Finding a crystal with the wanted lattice parameter a among crystals with the half-Heusler structure

Goal: find which of 11 crystals with the half-Heusler structure comes to a lattice parameter a of 6.092 Å, within 0.030 Å. I ran r2SCAN in GPAW 26.7.0, one candidate after another. The candidates, with their known mean atomic mass:

| candidate | mean atomic mass (u) |
|---|---|
| HfNiSi | 88 |
| NbCoSi | 60 |
| InAgAu | 140 |
| InAuBi | 174 |
| MgCuBi | 99 |
| MgCuSb | 70 |
| TiCuMo | 69 |
| TiFeTe | 77 |
| NiPdSi | 64 |
| BaHF | 52 |
| YPtAs | 120 |

For crystals with the half-Heusler structure, earlier results point to a pattern: a higher mean atomic mass usually comes with a larger lattice parameter a. That is what I went by here.

The search starts at MgCuSb, whose lattice parameter a is 6.188 Å.

To bring the value down I chose NbCoSi, with a lower mean atomic mass (60 u). It gives 5.603 Å.

A straight line through the last two results puts the target at a mean atomic mass of about 68 u. The nearest candidate left is TiCuMo (69 u), and it gives 5.991 Å.

After three runs, the search ends without a match. Going by the results so far and the rule I used to pick candidates, the crystal I am after should have a mean atomic mass between 69 u and 70 u, but none of the untried candidates falls in that range. The closest I got was MgCuSb, at 6.188 Å.